The task is to find the pressure at which YNiBi (half-Heusler) has a density of 9.741 g/cm³, to within 0.030 g/cm³. The calculations use LDA in GPAW. Only the settings 0, 2, 4 and 8 GPa are available for runs.

The first run, at 0 GPa, gives 9.403 g/cm³. It is known that pressure raises the density. The value so far is too low, so the next run uses 2 GPa, with a result of 9.584 g/cm³. The linear estimate from the last two runs is about 3.7 GPa. We use the closest setting, 4 GPa, and get 9.756 g/cm³. The value is close enough to the target, so the search ends after three runs.